Among 11 crystals that contain tantalum, one with a density of states near the Fermi level of 0.51 states/eV per atom is sought. The tolerance is 0.03 states/eV per atom. Calculations use PBEsol in VASP 6.6.1 and cover one candidate per run. The volume per atom of each candidate is known from earlier calculations. The values are listed below.

```
candidate           volume per atom (Å³)
ZrTaZnPd (P4mm)                   16.921
Ta2WMo2 (C2/m)                    16.214
Ta4VN5 (P-6m2)                    10.251
HfTaB2 (P4/mmm)                   12.672
TaReSi2Pb2 (C2/m)                 17.677
TaW3 (P4/mmm)                     16.114
TaRuPb2O6 (P4/mmm)                12.747
TaCo5CuRu (Pmm2)                  11.691
Ta7W (P2/m)                       17.379
TaMo2CN2 (Cm)                     10.267
Ta2CrWP4 (P3m1)                   14.305
```

Earlier results for crystals that contain tantalum show a trend. Those with a larger volume per atom mostly have a higher density of states near the Fermi level. This guides the choice of candidates.

The first calculation is for ZrTaZnPd. The result is 0.99 states/eV per atom.

The last result is too high. A crystal with a smaller volume per atom is next. This is TaRuPb2O6, with a volume per atom of 12.747 Å³. It gives 0.31 states/eV per atom.

The last two results define a straight line. It reaches the target near a volume per atom of 13.975 Å³. Ta2CrWP4 is the nearest candidate left, at 14.305 Å³. It gives 0.51 states/eV per atom.

This crystal matches the target of 0.51 states/eV per atom. The search is complete after three runs.